The goal is an in-plane stress of 1.921 GPa for YSe (rock salt), give or take 0.400 GPa. The question is what biaxial strain in the (001) plane gets there. We use PET-MAD-S 1.6 calculations in UPET to find out. Runs were possible at a fixed set of settings only. These were -2, -1, +1 and +2 %.

At -2 %, the calculation gives -4.473 GPa. The search tries +1 % next and gets 1.930 GPa. The reason for this choice is simple. The value was too low, and more stretching needs more tensile stress. The target is reached, and the search ends after two runs.